For AlBAsN (P-6m2), the volume per atom should reach 14.874 Å³, give or take 0.040 Å³. The setting varied is the share of As replaced by P, and each run uses LDA in VASP 6.6.1. Runs are available only at the following settings: 0, 25, 50, 75 and 100 %.

The first calculation is done at 50 % and comes out at 14.439 Å³.

Since the result lies below the target and one run says nothing about the trend, a second run is made at 25 %. It yields 14.656 Å³.

The last step went the right way but not far enough, so the next run goes further, to 0 %. It gives 14.882 Å³.

The result lies within the tolerance, and the search is finished.

By interpolation between the runs, 14.874 Å³ exactly corresponds to about 0.9 %.